At which strain along [001] under uniaxial stress does the uniaxial stress of Zn3P2 (P4_2/nmc) come to 0.933 GPa, within 0.200 GPa? We answer this with PBEsol calculations in VASP 6.6.1. Runs are available at -2.4, -1.2, +1.2 and +2.4 % and at no other setting.

At -2.4 %, the first calculation yields -1.579 GPa.

The value so far is too low. Since more stretching needs more tensile stress, the search moves to +1.2 %, which gives 1.070 GPa.

With this the search reaches 0.933 GPa within the tolerance and stops.